Which of the 13 crystals of space group Pmmm has a mean nearest-neighbour distance of 2.6721 Å, to within 0.0300 Å? The mean nearest-neighbour distance is calculated for one candidate at a time with PET-OMat-S in UPET. The table below gives the known mean atomic mass of every candidate.

| candidate | mean atomic mass (u) |
|---|---|
| AlCuAg | 66.13 |
| Sn4TeSe2S | 99.06 |
| LiLaSnP2 | 65.30 |
| Hf2GaRh | 132.40 |
| Ni5Pt | 81.42 |
| FeNiPdRh | 80.97 |
| ZrTaSi2 | 82.09 |
| Mg3SnTe2Se2 | 75.60 |
| LaYRu6Si4 | 78.88 |
| HfSn3O8 | 55.22 |
| Al4NiCu2Ru | 49.35 |
| Ge4TeSe2S | 76.02 |
| Y2Sc3AlN6 | 35.31 |

The choice of candidate is guided by earlier results for crystals of space group Pmmm: in these, the mean atomic mass and mean nearest-neighbour distance mostly rise together, so a higher mean atomic mass points to a larger mean nearest-neighbour distance.

The search starts with LaYRu6Si4. Its mean nearest-neighbour distance comes out at 2.5679 Å. Since the value is too low, ZrTaSi2 is tried next because of its higher mean atomic mass of 82.09 u. Its result is 2.6682 Å. With this result inside the tolerance, the crystal sought has been found.